Calculations with PET-MAD-S 1.6+D3(BJ), run in UPET, are used here to find which of 13 films with (100) faces has a surface energy of 0.41 J/m², within a tolerance of 0.06 J/m², testing one candidate at a time.

Previous calculations have established the mean nearest-neighbour distance of every candidate. These values are collected in the following table.

| candidate | crystal structure | film | mean nearest-neighbour distance (Å) |
|---|---|---|---|
| Cd2SeS(100) | Pmn2_1 | 8.6 Å | 2.513 |
| LuYV2O8(100) | I-4m2 | 3.6 Å | 1.799 |
| Zn5TeSeS3(100) | Imm2 | 4.0 Å | 2.294 |
| HfWO4(100) | P2_1 | 9.9 Å | 1.992 |
| In3As2P(100) | I-4m2 | 6.4 Å | 2.582 |
| SrHfO3(100) | Pnma | 11.5 Å | 2.104 |
| MgHg2Te2S(100) | Imm2 | 4.5 Å | 2.590 |
| LaVO4(100) | I4_1/amd | 3.8 Å | 1.823 |
| Cu2SiS3(100) | Cmc2_1 | 5.4 Å | 2.154 |
| YSc4N5(100) | I4/m | 3.6 Å | 2.096 |
| BaSrBi(100) | Imm2 | 5.1 Å | 3.418 |
| BaAl2Te4(100) | I422 | 16.9 Å | 2.758 |
| YScN2(100) | P4/nmm | 10.1 Å | 2.191 |

Earlier results for films with (100) faces show that those with a larger mean nearest-neighbour distance mostly have a lower surface energy. This trend guides the choice among the candidates.

First in line is SrHfO3(100), with a result of 1.69 J/m².

This is too high, so the next candidate should have a larger mean nearest-neighbour distance: BaAl2Te4(100), with 2.758 Å. It gives 0.30 J/m².

Following a straight line through the latest pair of results gives a mean nearest-neighbour distance of about 2.706 Å. At 2.590 Å, MgHg2Te2S(100) is the closest candidate left, and it gives 0.36 J/m².

The target of 0.41 J/m² has now been reached closely enough, and this crystal ends the search after three runs.